Among 14 crystals of four elements, one with a formation energy of −2.9521 eV/atom within 0.1000 eV/atom is sought. Each candidate is calculated separately using PW91 in GPAW. For each candidate, the mean nearest-neighbour distance is already known from earlier calculations and is shown in the table.

| candidate | mean nearest-neighbour distance (Å) |
|---|---|
| NbSiGeC (R3m) | 2.0694 |
| GaAuAsP (P3m1) | 2.4321 |
| Ba2LiAgF6 (Fm-3m) | 2.2031 |
| La2ScAlO6 (P4/mmm) | 2.0874 |
| AlGaIn2Se6 (P-6m2) | 2.6034 |
| BaCaSn2O6 (Fm-3m) | 2.2262 |
| ZnCd2SeS2 (P3m1) | 2.5041 |
| Sr2HfTiO6 (Fm-3m) | 2.1572 |
| AuPdSnSb (P3m1) | 2.7984 |
| Y2AlGaO6 (R-3) | 1.9830 |
| AlGaIn2O6 (P-6m2) | 1.9881 |
| AlGaInAs3 (Imm2) | 2.5218 |
| KNaTa2O6 (R3) | 2.0586 |
| CdHgTeSe (Pmm2) | 2.7461 |

The choice was guided by earlier results for crystals of four elements, in which a larger mean nearest-neighbour distance mostly comes with a higher formation energy. CdHgTeSe is calculated first. Its formation energy is −0.3708 eV/atom. Too high a value calls for a smaller mean nearest-neighbour distance. The next candidate, Ba2LiAgF6 with 2.2031 Å, gives −2.9581 eV/atom. This crystal is therefore the one that was looked for.